Which of the point defects in crystals that contain arsenic has the wanted change in volume per atom?

The task is to find, among 11 point defects in crystals that contain arsenic, a crystal whose change in volume per atom is −0.736 % to within 0.080 %. I run PBEsol calculations in GPAW for one candidate after another.

The table shows the distance to the site's neighbours of the candidates, taken from earlier calculations.

| candidate | crystal structure | defect | mean distance to neighbours (Å) |
|---|---|---|---|
| GaAlAs2 | Cm | Bi-doped, −0.8% biaxial strain in the (100) plane, cell of 32 atoms | 2.6189 |
| Al3In2AsP4 | Imm2 | Hf-doped, cell of 30 atoms | 2.5257 |
| Ta2Nb2AsP3 | C2 | Sn-doped, cell of 32 atoms | 2.6656 |
| Al2BAs3 | P3m1 | Si-doped, cell of 24 atoms | 1.9964 |
| Al2Ga3SbAs4 | R3m | Ge-doped, cell of 30 atoms | 2.5204 |
| Na3AsS4 | I-43m | Ge-doped, cell of 32 atoms | 2.2334 |
| Al3In2As3P2 | R3m | S-doped, cell of 30 atoms | 2.4909 |
| Al2AsP | R3m | Se-doped, cell of 52 atoms | 2.5245 |
| MnCuAs | P4/nmm | Mg-doped, cell of 24 atoms | 2.6579 |
| AlGa2Sb2As | Imm2 | Si-doped, cell of 30 atoms | 2.5420 |
| AlGaSbAs | P3m1 | Cd-doped, cell of 36 atoms | 2.6805 |

Within point defects in crystals that contain arsenic, the earlier data show that a larger distance to the site's neighbours usually means a larger change in volume per atom. This guides which crystal I look at next. I begin the search with Sn-doped Ta2Nb2AsP3 and obtain a change in volume per atom of 1.363 %. Too high, so the next candidate should have a smaller distance to the site's neighbours. I pick Ge-doped Na3AsS4, with 2.2334 Å, which gives −0.743 %. This crystal meets the requirement, so no further candidates need to be checked.